For Si2GeO6 (C222), the band gap depends on the biaxial strain in the (100) plane. Using HSE06@PBE in GPAW, we search for the biaxial strain in the (100) plane that gives 6.31 eV, within 0.02 eV. These calculations start from structures relaxed with PBEsol. Consider only -2, -1, 0, +1 and +2 %, since runs at any other setting are not possible here.

Start with 0 %. The result is 6.55 eV.

The first value lies above the target. A second run at +2 % is needed to find the direction, and it yields 6.32 eV.

The tolerance is satisfied, and the search is complete.